# Density of Sn4PbTe5 (I4/mmm) as a function of biaxial strain in the (100) plane

Target: a density of 6.573 g/cm³ (within 0.010 g/cm³) for Sn4PbTe5 (I4/mmm). The biaxial strain in the (100) plane is varied and each setting is calculated with r2SCAN in VASP 6.6.1. Calculations are available only at 0, +1, +2 and +3 %.

A first calculation at 0 % yields 6.663 g/cm³. The current result is too high, and stretching a crystal usually lowers its density. The search therefore moves to +2 %. This gives 6.482 g/cm³. A linear estimate through the last two points gives about +1.0 %, so the next run is at +1 %. It yields 6.571 g/cm³. The result lies within the tolerance, and the search stops here.